Which of 12 crystals of space group R3m that contain selenium has a band gap of 0.8 eV, within 0.1 eV? Candidates are calculated one after another with LDA in Quantum ESPRESSO. All structures were first relaxed with PBE.

Known values of mean atomic mass for all candidates are listed below.

| candidate | mean atomic mass (u) |
|---|---|
| RbK3Te4Se | 88.0 |
| TaCu3SeS3 | 68.3 |
| TaCu3Se3S | 80.1 |
| Cd2SeS | 84.0 |
| Cd4SnTeSe4 | 101.2 |
| Mg2SeS | 39.9 |
| Hf4SeS7 | 84.8 |
| ZnHgTeSe | 118.1 |
| ZnPbTeSe | 119.8 |
| Cd4Te2SeS | 102.0 |
| Hg4SnTeSe4 | 136.5 |
| CuPb4Se4S4 | 102.8 |

Earlier results for crystals of space group R3m that contain selenium show that those with a higher mean atomic mass mostly have a smaller band gap. This guides the choice among the candidates.

The search opens with Mg2SeS, whose band gap comes out as 2.4 eV.

Too high a value calls for a higher mean atomic mass. The candidate RbK3Te4Se, with 88.0 u, is calculated next and gives 0.9 eV.

This is the crystal the search was looking for, found after two runs.